The target is a formation energy of -0.46 eV/atom, within 0.07 eV/atom, among 12 crystals of space group Immm that contain germanium. Calculations with PBE in VASP 6.6.1 were done for one candidate at a time.

The table below lists the volume per atom of each candidate, taken from earlier calculations.

```
candidate	volume per atom (Å³)
Mn3Ni4Ge4	13.7
Mg6SiGe2	21.8
Ge2SnSe3	24.4
Tb3Ni4Ge4	17.0
ErNiGe2	17.5
Ge2SnTe3	29.1
HfGe3O8	10.6
Er9Fe10Ge10	17.3
Ge2SnS3	21.7
Er7Tm2V10Ge10	18.7
Zr3GeO8	12.3
TbMnGe2	19.0
```

In earlier results for crystals of space group Immm that contain germanium, the volume per atom and the formation energy mostly rise together, with a larger volume per atom going with a higher formation energy, and this guided the choice.

First, HfGe3O8 was calculated, and the result is -2.03 eV/atom. The result falls short of the target, so TbMnGe2 was chosen for its larger volume per atom (19.0 Å³). It gives -0.44 eV/atom. The result is within the tolerance of the target, which means this is the crystal being looked for. The search took two runs.